## Going through crystals that contain aluminium to hit a chosen Young's modulus

Goal: find, among 14 crystals that contain aluminium, a crystal with a Young's modulus of 355.38 GPa, within 10.00 GPa. We run PET-OMat-S in UPET on one candidate at a time.

Here is the formation energy of each candidate, from earlier calculations:

```
candidate      structure  formation energy (eV/atom)
Sc4Al3N7              Cm                     −1.5588
Al3CoNiIr           P4mm                     −0.7285
Ti3Al6Ni2W          P2/m                     −0.3899
Al8Ni2PtRu            C2                     −0.5106
Sc4AlIn2N7           R3m                     −1.1674
Na2Al2SiSb          P4mm                     −0.1373
TiNbAl6           P4/mmm                     −0.4052
Ti2Al6CuPt3         Cmmm                     −0.6809
Al2GaSbAs2          P3m1                     −0.2967
Al5Ga2InAs6P2         Pm                     −0.4332
ScAlGa2N4          P-42m                     −0.9632
Al5CoNi2Rh2         C2/m                     −0.7788
TaAlFe2          Heusler                     −0.4459
Al3Ga3Sb4As2          Pc                     −0.2022
```

Earlier results for crystals that contain aluminium show that those with a higher formation energy mostly have a lower Young's modulus. We can use that to guide the choice. Our first calculation is for Al2GaSbAs2, and it gives 82.25 GPa. Since the result is below the target, we pick Sc4Al3N7 with its lower formation energy of −1.5588 eV/atom. That gives 357.80 GPa. We can stop here. Sc4Al3N7 has 357.80 GPa, which meets the target of 355.38 GPa, after two runs.